Here's a search through 12 crystals with the half-Heusler structure for a mean nearest-neighbour distance of 2.97 Å (tolerance 0.02 Å). Each mean nearest-neighbour distance is an r2SCAN calculation in VASP, done one candidate at a time.

For each candidate, the mean atomic mass is already available:

| candidate | mean atomic mass (u) |
|---|---|
| NbRuSb | 105.2 |
| InIrP | 112.7 |
| InAuBi | 173.6 |
| LiAuSb | 108.6 |
| NbRuP | 75.0 |
| NbRhGe | 89.5 |
| NaSrSb | 77.5 |
| TiNiSi | 44.9 |
| TaRuBi | 163.7 |
| ZrPdSi | 75.2 |
| LaPtSn | 150.9 |
| NbRuAs | 89.6 |

Among crystals with the half-Heusler structure, the earlier data show mean atomic mass and mean nearest-neighbour distance mostly rising together: a higher mean atomic mass usually means a larger mean nearest-neighbour distance. The choice of candidates follows that. NbRuP comes first, at 2.52 Å. That's too low, so next is a crystal with a higher mean atomic mass: LaPtSn, at 150.9 u. It gives 2.97 Å. This one meets the target of 2.97 Å, so the search ends here after two runs.